This section records a search for the pressure at which the lattice parameter c of Pt2Ge (P6_3/mmc) equals 5.87 Å to within 0.01 Å. All runs used PBEsol in VASP. My runs can be set up at 0, 1.5, 3, 4.5 and 6 GPa and nowhere else.

At 0 GPa, the first run gives 6.01 Å. So far the value is too high. Since pressure usually shortens the lattice parameters, I moved to 3 GPa, which gives 5.92 Å. A straight line through the last two runs reaches the target at about 4.7 GPa. The nearest setting available is 4.5 GPa, which gives 5.87 Å. I accepted this value, since it lies within the tolerance, and made no further runs.